Among 13 crystals of space group P4/mmm, the aim is to find a crystal with a formation energy of -1.94 eV/atom, within 0.08 eV/atom. The calculations use SCAN+rVV10 in VASP and treat one candidate at a time.

Earlier calculations provide the mean nearest-neighbour distance for every candidate, as listed in the table.

| candidate | mean nearest-neighbour distance (Å) |
|---|---|
| SrCaSn2O6 | 2.183 |
| Ti5Ru3 | 2.634 |
| CdPbSe2 | 2.956 |
| TiMoSi4 | 2.612 |
| MgNbPt2 | 2.743 |
| GaPd5P | 2.497 |
| CaSn2PbO6 | 2.184 |
| GaAu5P | 2.653 |
| WMoSi4 | 2.585 |
| Al5Ag | 2.807 |
| CdGeSe2 | 2.810 |
| Ca2MgPN | 2.400 |
| AgPd2Sn | 2.791 |

Earlier results for crystals of space group P4/mmm show that those with a larger mean nearest-neighbour distance mostly have a higher formation energy. This guides the choice of the next candidate.

1. The search starts with AgPd2Sn, which gives a formation energy of -0.31 eV/atom.
2. With the value too high, a candidate with a smaller mean nearest-neighbour distance follows. CaSn2PbO6, whose mean nearest-neighbour distance is 2.184 Å, gives -1.99 eV/atom.

With this, the search has found the crystal it was looking for after two runs.